Find the number of layers for which the ionisation energy of SnS2 (CdI2 type) equals 6.72 eV, within 0.01 eV. The calculations use PBE+D3(BJ) and run in VASP. A calculation is possible at 1, 2, 3 and 4 layers, but at no other setting.

The first setting is 4 layers. The value there is 6.62 eV. Since the first run sits at the end of the range and gives a value that is too low, only one direction is open. We try 2 layers. This gives 6.72 eV. The result lies within the tolerance. We are done after two runs.